### Picking a crystal by formation energy among crystals that contain molybdenum

The question is which of 15 crystals that contain molybdenum has a formation energy of -0.322 eV/atom, within 0.030 eV/atom. I calculated the formation energy with PBE+D3(BJ) in GPAW, one candidate at a time. From earlier calculations we already know the mean nearest-neighbour distance of every candidate:

| candidate | structure | mean nearest-neighbour distance (Å) |
|---|---|---|
| NbMoSe2S2 | P3m1 | 2.474 |
| Nb3MoSe3S5 | Pm | 2.474 |
| MoTeSe | P6_3mc | 2.593 |
| VMoTe3S | P3m1 | 2.590 |
| TaMoSe4 | Cm | 2.550 |
| PtMoS4 | P-6m2 | 2.421 |
| Mo4TeSe3S4 | P3m1 | 2.461 |
| MoSnSe4 | P-3m1 | 2.641 |
| W3MoTe4Se4 | Cm | 2.595 |
| NbReWMoS8 | Pmm2 | 2.403 |
| NbMo3Te4Se4 | P3m1 | 2.622 |
| TiWMo2Se8 | P-6m2 | 2.533 |
| TaMo2SnSe4S4 | P3m1 | 2.514 |
| Ta2NbMoS8 | P-6m2 | 2.451 |
| Mo4Te3S5 | Pm | 2.481 |

The earlier results for crystals that contain molybdenum point to a trend: a larger mean nearest-neighbour distance mostly goes along with a higher formation energy. That's what guides the choice here.

1. The first candidate is NbMo3Te4Se4, and its formation energy comes out at -0.500 eV/atom.
2. Since the result is below the target, I picked a crystal with a larger mean nearest-neighbour distance, MoSnSe4 with 2.641 Å, and got -0.302 eV/atom.

This one meets the target of -0.322 eV/atom, so the search ends here after two runs.